# Finding the biaxial strain in the (001) plane that gives Ti2NiWSi4 (Pm) a desired in-plane stress

For Ti2NiWSi4 (Pm), we searched for the biaxial strain in the (001) plane that brings the in-plane stress to 2.41 GPa, allowing a deviation of 0.50 GPa, using PET-OMat-S as implemented in UPET. Runs are available at -2.4, -1.2, +1.2 and +2.4 % and at no other settings.

The first run, at -2.4 %, gives -6.15 GPa. The value so far is too low. Since more stretching needs more tensile stress, the next run moved to -1.2 %, which gave -2.42 GPa. From a straight line through the last pair of results, the target should be reached near +0.4 %. The nearest setting available to us is +1.2 %, and it yields 2.13 GPa. This is within the tolerance of the target value, so the search ends here after three runs.